**Selection from crystals of four elements by effective hole mass**

The effective hole mass was to come to 2.67 mₑ, within 0.10 mₑ, for one of 10 crystals of four elements. The candidates were calculated singly with TPSS in VASP. For each candidate the band gap was known from earlier calculations, as listed in the following table.

| candidate | structure | band gap (eV) |
|---|---|---|
| Sr2ZrHfO6 | I4/m | 3.955 |
| Sc2ZrPbO6 | R32 | 2.394 |
| KYMgN2 | P-4m2 | 1.111 |
| Cs2CaV4O12 | P4/mmm | 2.493 |
| Cs2SrV4O12 | P4/mmm | 2.617 |
| Mg6As2PBr3 | R32 | 0.820 |
| Si4GePbN8 | R3m | 0.943 |
| Cs2BaV4O12 | P4/mmm | 2.737 |
| Mg2HgSeS2 | P3m1 | 0.787 |
| Al2InAsP2 | P3m1 | 1.454 |

Previous results for crystals of four elements indicated that the effective hole mass mostly rose with the band gap, those with a larger band gap having a larger effective hole mass. The search followed this.

1. For Mg6As2PBr3, the first candidate, the effective hole mass came out as 0.55 mₑ.
2. Since the value fell short of the target, Cs2BaV4O12, with its larger band gap of 2.737 eV, was taken next, giving 2.95 mₑ.
3. From the last two results, a linear estimate placed the target near a band gap of 2.513 eV. The candidate closest to this, Cs2CaV4O12 with 2.493 eV, gave 2.72 mₑ.

The crystal sought had been found, after three runs.